For Al2InN3 (Cmc2_1), we vary the share of Al replaced by Ga and calculate the band gap with PBEsol in the unnamed code until it meets 1.526 eV, within 0.070 eV. Our setup supports runs at 0, 25, 50, 75 and 100 % only.

A first run at 75 % returns 1.321 eV.

The first result falls short of the target, but one point does not fix the direction. A run at 50 % gives 1.665 eV. The target of 1.526 eV lies between the results for 50 % and 75 %, which are neighbouring settings, but neither result falls within the tolerance. The closest is 50 %, with 1.665 eV. A straight line between the two results reaches the target at about 60 %.